# A search among crystals that contain zirconium for a crystal with a given mean nearest-neighbour distance

We look for a crystal among 8 crystals that contain zirconium whose mean nearest-neighbour distance is 2.192 Å, to within 0.020 Å. Each candidate is calculated separately with PET-OMat-S, using UPET. For every candidate, the mean atomic mass is known beforehand. It is given in the following table.

| candidate | mean atomic mass (u) |
|---|---|
| ZrPbS3 (Pnma) | 79 |
| ZrHfSi2 (P2_1/m) | 81 |
| ZrTi2MoSi4 (Pmmm) | 49 |
| ZrHfNb3N5 (Imm2) | 62 |
| CaZrSi2Sn2 (Imm2) | 71 |
| ZrHfTi2N4 (P4/mmm) | 53 |
| Zr10Ge7 (P-31m) | 84 |
| ScZrGa2 (Pmmm) | 69 |

Among crystals that contain zirconium, a higher mean atomic mass mostly goes with a larger mean nearest-neighbour distance, as earlier results show. We use this to choose which candidate to calculate.

Run 1: ZrPbS3, which gives 2.593 Å. Too high. The next candidate should have a lower mean atomic mass, so we take ZrHfNb3N5, whose mean atomic mass is 62 u. Result: 2.226 Å. Since we are above the target, we move to a lower mean atomic mass. ZrHfTi2N4, at 53 u, gives 2.199 Å. This value matches the target of 2.192 Å, so the crystal is the one sought, and we stop here.